Finding the strain along [11-20] under uniaxial stress that gives MgIBr (P3m1) a chosen uniaxial stress

This search looks for the strain along [11-20] under uniaxial stress that gives MgIBr (P3m1) a uniaxial stress of 0.781 GPa. The tolerance is 0.080 GPa. Each run uses PET-MAD-S 1.6+D3(BJ) in UPET 0.3.1. Settings are fixed in advance. They are -1.6, -0.8, +0.8 and +1.6 %, and runs are possible at these only.

At +0.8 %, the first calculation gives 0.370 GPa. So far the result is too low. Since more stretching needs more tensile stress, the search moves to +1.6 %. That run gives 0.752 GPa. This lies within the tolerance. The search took two runs.